Let me now determine at which strain along [110] under uniaxial stress the volume per atom of AlNi (CsCl type) equals 11.966 Å³ to within 0.004 Å³. I calculate it with MACE-MPA-0, running MACE. Keep in mind that the only settings I am able to compute are -2.4, -1.6, -0.8 and 0 %.

The first run, at 0 %, gives 12.002 Å³.
I have a value that is too high. Because stretching a crystal usually gives it more volume, the next setting to try is -0.8 %, and it yields 11.969 Å³.
That meets the target 11.966 Å³ within the tolerance, and I stop.